The question is which biaxial strain in the (111) plane gives Sc2Ge2O7 (Fd-3m) a minimum direct gap of 3.90 eV, allowing 0.01 eV. It is settled by PBEsol calculations in GPAW. The data cover the settings -1.6, -0.8, 0, +0.8 and +1.6 % and no others.

The search begins at 0 %, with a result of 3.84 eV. Since one run cannot show the direction, a second is made at +1.6 % after this low value. It returns 3.76 eV. The direction was wrong. At −1.6 %, on the other side, the result is 3.90 eV. The search is complete after three runs, since the result lies within the tolerance.

All runs are collected in the following table, in the order carried out.

```
strain (%)  minimum direct gap (eV)
0                              3.84
1.6                            3.76
−1.6                           3.90
```